We determine the share of Sb replaced by Bi at which Sb2Te3 (single layer) has an ionisation energy of 5.09 eV. The tolerance is 0.02 eV. Calculations use PBE as implemented in VASP. Calculations are available only at 0, 25, 75 and 100 %.

At 0 %, the first calculation yields 4.92 eV. The first run used a setting at one end of the range and gave a value that is too low. Only settings on one side remain. The next run therefore uses 75 %, which gives 5.10 eV. It matches 5.09 eV within the tolerance. The search ends after two runs.